Which pressure brings the change in volume per atom of YIn3 (Cu3Au type) to -7.916 %, within 0.300 %? The answer is sought with PET-OMAD-S in UPET. Calculations are available only at the following settings: 2, 4, 6 and 8 GPa.

Starting at 4 GPa, the run gives -5.535 %. Since the result is too high and one run cannot tell the direction, a second run follows at 2 GPa. It gives -2.984 %.

From the last two runs, a linear estimate gives about 5.9 GPa. The closest available setting, 6 GPa, yields -7.955 %. After three runs, the setting 6 GPa gives -7.955 % and meets the target of -7.916 %.